# Searching films with (110) faces for a target electron affinity

Among 13 films with (110) faces, one with an electron affinity of 3.445 eV, within 0.100 eV, is sought. Candidates are calculated one at a time with PBE+D3(BJ) in CP2K. The following values of band gap for the candidates come from earlier calculations.

| candidate | crystal structure | film | band gap (eV) |
|---|---|---|---|
| KF(110) | rock salt | 3.8 Å | 4.79 |
| LiGaO2(110) | P4/mmm | 8.5 Å | 0.71 |
| ZnCdTeS(110) | – | 9 Å, S at the surface | 1.07 |
| RbKIBr(110) | P4/mmm | 14.1 Å | 4.10 |
| CuI(110) | zinc blende | 6.3 Å | 0.87 |
| InAs(110) | zinc blende | 12.9 Å | 0.53 |
| AlAs(110) | zinc blende | 8.1 Å | 1.16 |
| ZnCdTeSe(110) | – | 9 Å, Se at the surface | 1.27 |
| GaP(110) | – | 10 Å, P at the surface | 0.99 |
| SiC(110) | zinc blende | 6.2 Å, H-capped | 2.69 |
| In2Si2O7(110) | C2/m | 10.3 Å | 2.07 |
| Hg2TeSe(110) | Pmc2_1 | 3.9 Å | 0.98 |
| SiO2(110) | rutile | 14.8 Å | 3.75 |

Within films with (110) faces, band gap and electron affinity mostly move in opposite directions in earlier results, with a larger band gap giving a smaller electron affinity. This guides which candidate comes next.

First up is In2Si2O7(110), with a result of 5.317 eV. That lies above the target. Choosing a larger band gap leads to RbKIBr(110), at 4.10 eV, which gives 1.665 eV. The last two results, joined by a straight line, suggest a band gap of about 3.11 eV. Among the remaining crystals, SiC(110) at 2.69 eV is closest. It gives 2.460 eV. After three runs, the search ends without a match. The results and the search rule point to a band gap between 2.07 eV and 2.69 eV, and none of the remaining untried candidates lies in that range. The closest was SiC(110), with 2.460 eV.